Which pressure gives Ga4SbAsP2 (I-4) the wanted minimum direct gap

I want the pressure at which Ga4SbAsP2 (I-4) has a minimum direct gap of 2.182 eV, to within 0.006 eV. To find it, I run PBE0@PBE calculations in GPAW 26.7.0. Before these calculations, I relaxed the crystal structures with PBEsol. The settings available to me are 0, 1.5, 3 and 4.5 GPa, and nothing in between.

Starting at 3 GPa, I get 2.168 eV. This is too low, and one run does not tell me which way to go, so I try 1.5 GPa. It gives 2.128 eV. That moved away from the target. I turn back and run at 4.5 GPa, which gives 2.184 eV. The result lies within the tolerance, and I end the search. If I interpolate between the runs, the value 2.182 eV falls at about 4.31 GPa.